### Finding a crystal with a target band gap among crystals of space group R-3c

Suppose we need a band gap of 2.2 eV, within 0.2 eV, and have 14 crystals of space group R-3c to choose from. Using LAK in VASP, we calculate the band gap of one candidate after another. All structures had first been relaxed with a separate method, PBEsol. This table lists the known mean atomic mass of each candidate.

```
candidate  mean atomic mass (u)
ScBSe3                     58.5
NiCO3                      23.7
YFeO3                      38.5
Pd2PtBi3                  172.5
Ga2O3                      37.5
LiAsO3                     26.0
In5Cl9                     63.8
MnCO3                      23.0
ScBO3                      20.8
FeCO3                      23.2
CaCO3                      20.0
Al2O3                      20.4
Cs6Cl4O                    86.8
FeBO3                      22.9
```

We can use a trend from earlier results: in crystals of space group R-3c, a higher mean atomic mass usually comes with a smaller band gap. Starting with Al2O3, we get a band gap of 7.3 eV. Since the value is too high, the next candidate has a higher mean atomic mass: Cs6Cl4O with 86.8 u, giving 2.3 eV. This crystal meets the target within the tolerance, and the search ends after two runs.